# TiO2 (P3_221): dependence of the volume per atom on biaxial strain in the (0001) plane

The aim is to find the biaxial strain in the (0001) plane at which the volume per atom of TiO2 (P3_221) equals 19.90 Å³ to within 0.01 Å³. Calculations were performed with PET-OMAD-S in UPET. The computed settings are restricted to 0, +0.8, +1.6 and +2.4 %.

Starting at 0 %, the calculation gives 19.60 Å³. Because stretching a crystal usually gives it more volume and the present value is too low, setting +0.8 % was taken next. It gave 19.70 Å³. The last two results, connected by a straight line, meet the target at about +2.40 %. At +2.4 %, the closest available setting, the result is 19.90 Å³. This is within the tolerance, and the search ends after three runs.